**A wanted longitudinal speed of sound and where to find it among crystals of space group Pm**

In this example we search 15 crystals of space group Pm for a longitudinal speed of sound of 4.2 km/s, allowing 0.2 km/s, and we calculate the longitudinal speed of sound of one candidate at a time with SevenNet-0 in SevenNet. Before starting, we list the volume per atom of each candidate, which is known from earlier calculations.

```
candidate    volume per atom (Å³)
Ta3AgW4                    16.950
Ni3RuSi4                   12.643
Cd4Hg4SeS7                 27.147
Ni2Pt2SiGe3                14.903
Ni3IrSi3Ge                 13.150
Pd3IrSi3Ge                 15.228
Pt3IrSi3Ge                 15.572
Ni6Pd2SiGe7                14.176
NiPtIr2Ge4                 15.677
Lu3InO6                    14.119
MnCo3B4                     7.857
Ni2Pt2Si3Ge                14.124
ZrHfTi2Si4                 16.292
SiGeSn2O8                  10.691
Zr3NiSi4                   16.943
```

Since earlier results for crystals of space group Pm mostly pair a larger volume per atom with a lower longitudinal speed of sound, we can use the volume per atom to steer the search among these candidates. The first candidate is MnCo3B4, and the calculation gives a longitudinal speed of sound of 7.6 km/s. As the last result is too high, we pick Ta3AgW4, whose volume per atom of 16.950 Å³ is larger, and find 4.2 km/s. With this result inside the tolerance, we have found the crystal we were looking for.